At what share of Ni replaced by Pd does the Young's modulus of Ni (fcc) reach 137 GPa, within 5 GPa? Calculations with MEAM in LAMMPS are used to answer this. Runs can be performed only at 0, 25, 50, 75 and 100 %.

The first calculation, at 0 %, yields 240 GPa.

At the extreme setting used first, the value was too high. This leaves only the settings on one side to be tried. The run at 50 % gives 177 GPa.

Drawing a straight line through the two latest results gives roughly 82 %. The run is made at 75 %, the nearest available, and returns 154 GPa.

A straight line through the last two runs reaches the target at about 93 %. The nearest available setting, 100 %, gives 138 GPa.

This falls within the tolerance of the target, so the search ends.